### Finding the biaxial strain in the (001) plane that gives AuPdSn8 (C222) a target density

To find the biaxial strain in the (001) plane that brings the density of AuPdSn8 (C222) to 8.573 g/cm³ (within 0.010 g/cm³), I ran a series of PET-MAD-S 1.6 calculations with UPET. The choice is limited to -2.25, -1.5, -0.75 and 0 %, so any answer has to be one of those.

The first run, at 0 %, gives 8.360 g/cm³. At this point the result is too low. The physics helps here: stretching a crystal usually lowers its density. So -1.5 % is the sensible next step, and it returns 8.499 g/cm³.

From the last two results, a straight line hits the target at roughly -2.30 %. The nearest setting, -2.25 %, gives 8.572 g/cm³. The result is within the tolerance around the target, which ends the search after three runs.